There are 14 crystals of space group R3m to choose from. We want one with a Debye temperature of 555.3 K, give or take 20.0 K. We calculate one candidate at a time with PBEsol in VASP.

For each candidate, the mean nearest-neighbour distance is already known from earlier calculations. The table shows these values.

| candidate | mean nearest-neighbour distance (Å) |
|---|---|
| Al2In3As3P2 | 2.488 |
| GeS | 2.557 |
| MgHgS2 | 2.474 |
| ScAlN2 | 1.948 |
| Hg5TeSeS3 | 2.592 |
| B2SbAs | 2.116 |
| Hg2SeS | 2.575 |
| ZrNbC | 2.204 |
| ZnAlPS | 2.315 |
| AlGa4Sb5 | 2.648 |
| AlGaIn3As5 | 2.525 |
| Al4AsP3 | 2.378 |
| MgAlInO4 | 1.944 |
| Al2Ga2InAs5 | 2.469 |

Earlier results for crystals of space group R3m show a trend. Those with a larger mean nearest-neighbour distance mostly have a lower Debye temperature. I used this to choose the next candidate. Our first candidate is ZrNbC, with a calculated Debye temperature of 333.1 K. That value is too low. We move to a smaller mean nearest-neighbour distance and take MgAlInO4, whose mean nearest-neighbour distance is 1.944 Å. The result is 554.1 K. That matches the target of 555.3 K within the tolerance. The search ends with this crystal.